## Search for the biaxial strain in the (0001) plane at which W3MoSe7S (P3m1) reaches a target minimum direct gap

The minimum direct gap of W3MoSe7S (P3m1) is to reach 1.14 eV, within 0.02 eV, by choice of the biaxial strain in the (0001) plane. Runs use optB88-vdW in CP2K 2026.2. Before these calculations, each structure was relaxed with rev-vdW-DF2. Calculations can be run at -1, 0, +1 and +2 % only.

The search starts at +1 %, with a result of 1.02 eV. The result lies below the target, and a single run gives no direction. The run at +2 % gives 0.92 eV.

By a straight line through the last two runs, the target lies near -0.2 %. At 0 %, the nearest available setting, the result is 1.14 eV. The result is within the tolerance, and the search stops.